### W3Mo (R-3m): finding the biaxial strain in the (0001) plane for a given density

For W3Mo (R-3m), which biaxial strain in the (0001) plane gives a density of 16.580 g/cm³, within 0.040 g/cm³? Each run is an r2SCAN calculation in VASP. Only the following settings are available: -1, 0, +1 and +2 %.

First run: 0 %, giving 16.896 g/cm³. Because stretching a crystal usually lowers its density and the current value is too high, the next setting to try is +1 %. This yields 16.697 g/cm³.

By a linear estimate the target lies near +1.6 %. The nearest setting available is +2 %. Result: 16.496 g/cm³. No setting meets the tolerance. +1 % and +2 % are neighbouring settings. The target 16.580 g/cm³ lies between their results, but neither result is close enough. The closer one is +2 %, with 16.496 g/cm³. A straight line between the two results reaches the target at about +1.6 %.